At which biaxial strain in the (11-20) plane does the mean nearest-neighbour distance of ZnTe (P6_422) reach 2.6815 Å, within 0.0020 Å? I answer this with SevenNet-0+D3(BJ) calculations in SevenNet. The available settings are -2.4, -1.2, 0, +1.2 and +2.4 %. I cannot run the calculation at any other value.

The run at 0 % comes first and gives 2.6740 Å. The value so far is too low. Since stretching a crystal usually moves its atoms apart, I moved to +2.4 %, which gave 2.6893 Å. A straight line through the last two runs reaches the target at about +1.2 %. The nearest available setting is +1.2 %, which gives 2.6814 Å. The value is within the tolerance, which completes the search in three runs.